Screening crystals that contain bismuth by mean nearest-neighbour distance

Using r2SCAN in VASP, we search 12 crystals that contain bismuth for one with a mean nearest-neighbour distance of 2.95 Å, allowing a deviation of 0.05 Å. Candidates are calculated one at a time. The table below lists the mean atomic mass of each candidate, which is already known.

```
candidate,mean atomic mass (u)
Pb4Bi2O (I4/mmm),180.4
BiSb (CsCl type),165.4
BiOF (P4/nmm),81.3
AgBi3 (Cmmm),183.7
BiPO4 (Cmcm),50.7
GeBi2Te3Se (Imm2),136.1
BaNaZrBiO6 (P4_2/mmc),55.7
BaTa2Bi2O9 (I4/mmm),75.8
Al2BiP (P3m1),73.5
GeBi2Te2Se2 (I-4m2),129.1
Cs2CuBiBr6 (Fm-3m),101.8
Tl3BiSe3 (R3m),151.3
```

For crystals that contain bismuth, a higher mean atomic mass has mostly gone together with a larger mean nearest-neighbour distance in earlier results, and this helps us decide which candidate to try.

The first candidate is Al2BiP, with a mean nearest-neighbour distance of 2.49 Å.

Since the result is below the target, we look for a higher mean atomic mass. GeBi2Te2Se2, at 129.1 u, gives 2.92 Å.

The search ends here, as this crystal matches what we were looking for.